## Searching crystals of two elements for a target longitudinal speed of sound

Which of 12 crystals of two elements has a longitudinal speed of sound of 6.537 km/s, to within 0.100 km/s? The longitudinal speed of sound is calculated for one candidate at a time, with HSE06 in the unnamed code.

The table below lists the mean nearest-neighbour distance of every candidate, taken from earlier calculations.

| candidate | structure | mean nearest-neighbour distance (Å) |
|---|---|---|
| In2Ru | P4/mmm | 2.732 |
| Ga2Ru | P4/mmm | 2.534 |
| Al2Ru | Cmcm | 2.553 |
| TaPd | R-3m | 2.834 |
| MgTe | rock salt | 2.965 |
| Cu2Ir | CdI2 type | 2.579 |
| CoMo2 | I4/mcm | 2.473 |
| CoPt3 | Cu3Au type | 2.745 |
| Cu3N | ReO3 type | 1.908 |
| Pt3Re | I4/mmm | 2.728 |
| In2Rh | P4/mmm | 2.739 |
| Al3Co2 | P-3m1 | 2.390 |

Previous work on crystals of two elements shows that a larger mean nearest-neighbour distance mostly comes with a lower longitudinal speed of sound, which gives us a sensible order in which to try the candidates.

The search begins with Ga2Ru, for which the result is 5.592 km/s.

This is too low, so the next candidate should have a smaller mean nearest-neighbour distance: Al3Co2, with 2.390 Å. It gives 7.306 km/s.

The last two results, joined by a straight line, point to a mean nearest-neighbour distance near 2.455 Å. We therefore try CoMo2 (2.473 Å), the nearest remaining candidate, and obtain 6.700 km/s.

Over three runs, no crystal matched. Taking the results and the search rule together, the mean nearest-neighbour distance of the crystal sought ought to lie between 2.473 Å and 2.534 Å. No candidate left untried has a value in that range, so the search ends here. The best result was 6.700 km/s, for CoMo2.